**Locating the biaxial strain in the (001) plane that gives ScAlGa2O6 (Cm) a chosen band gap**

Target: a band gap of 3.262 eV for ScAlGa2O6 (Cm), within 0.040 eV. The setting varied is biaxial strain in the (001) plane, and each run uses LDA in VASP. Runs can be performed only at 0, +1.5, +3 and +4.5 %.

First run: 3.450 eV at 0 %.

The search began at one end of the range, where the value came out too high. Moving to the only side left, +1.5 % gives 3.275 eV. That is close enough to 3.262 eV, and the search finishes here.